# Adjustment of shear strain between [0001] and [11-20] to reach the required band gap of SiS2 (CdI2 type)

For SiS2 (CdI2 type), the shear strain between [0001] and [11-20] was sought at which the band gap equalled 2.193 eV to within 0.006 eV. All runs used HSE06+D3 in VASP. No runs could be made outside the settings 0, +2.25, +4.5 and +6.75 %.

At +2.25 %, the initial run yielded 2.239 eV. The first value was above the target. A probe at +4.5 % was made next and yielded 2.210 eV. A linear estimate from the last two results put the target at about +5.8 %. The run was made at +6.75 %, the closest setting, and gave 2.181 eV. The search was closed with no setting inside the tolerance. Results for +4.5 % and +6.75 %, which were neighbours in the available set, lay on either side of 2.193 eV. +6.75 % gave the closer value, 2.181 eV. A straight-line fit between them reached the target at approximately +5.8 %.